I searched for the pressure that gives TaRu2W (Pmmm) a Fermi velocity of 4.522 ×10⁵ m/s, accepting a deviation of 0.020 ×10⁵ m/s. All runs used PBEsol with VASP 6.6.1. Calculations can only be run at the following settings: 0, 5, 10, 15 and 20 GPa.

At 0 GPa, the calculation gives 4.272 ×10⁵ m/s.
An extreme setting was used first, and the value it produced is too low. The remaining options are all on one side, so the next run is at 5 GPa, with the result 4.349 ×10⁵ m/s.
Drawing a straight line through the two most recent points puts the target near 16.2 GPa, so the next run is at 15 GPa, the closest setting available, and it yields 4.521 ×10⁵ m/s.
The search ends here, with 4.521 ×10⁵ m/s at 15 GPa, after three runs.